For AcN (wurtzite), the share of N replaced by Si is varied until the distance to the site's neighbours comes to 3.023 Å within 0.002 Å, with each run calculated by PET-OMat-S in UPET 0.3.1. We can run the calculations at 0, 5.56, 8.33 and 16.67 %, and at no other settings.

The search begins at 5.56 %, which gives 2.958 Å. The result lies below the target. To find out which way to move, a second run is made at 8.33 %, giving 3.017 Å. Going further in the same direction, the run at 16.67 % gives 3.027 Å. The search ends without a setting that meets the tolerance. Results for the neighbouring settings 8.33 % and 16.67 % bracket 3.023 Å, yet both miss it. Closest is 16.67 %, with 3.027 Å, and linear interpolation places the target near 13.3 %.